# Finding the right share of Hf replaced by Zr for a chosen lattice parameter b in Hf4CN3 (Cmmm)

At which share of Hf replaced by Zr does the lattice parameter b of Hf4CN3 (Cmmm) reach 9.1215 Å, to within 0.0020 Å? Calculations with r2SCAN in VASP can answer that. The calculations can only be run at a fixed set of settings: 0, 6.25, 12.5 and 25 %.

A first calculation is made at 12.5 %. It returns 9.1073 Å. The value is below the target. With a single point the direction is unclear, so the next run is at 0 %, giving 9.0824 Å.

Going by a straight line through the last two runs, the target should be near 19.6 %. The nearest setting, 25 %, produces 9.1210 Å. This lands close enough to the target of 9.1215 Å, and the search stops there.

Here are all of those runs side by side, in the order in which they were carried out.

```
share replaced (%)	b (Å)
12.5	9.1073
0	9.0824
25	9.1210
```